**Search for the thickness of a film with (11-20) faces at which NbN (WC type) reaches a given work function**

Goal: a work function of 4.04 eV for NbN (WC type), within 0.01 eV, by varying the thickness of a film with (11-20) faces. All runs use PBE in VASP 6.6.1. Each run must use one of the following settings: 4.4, 5.9, 7.4 and 8.9 Å.

The first run, at 4.4 Å, gives 3.80 eV. Result of the first run, at the edge of the range: too low. The search therefore moves to the only side left and runs 7.4 Å, obtaining 4.04 eV. The result lies within the tolerance of the target, and the search stops after two runs.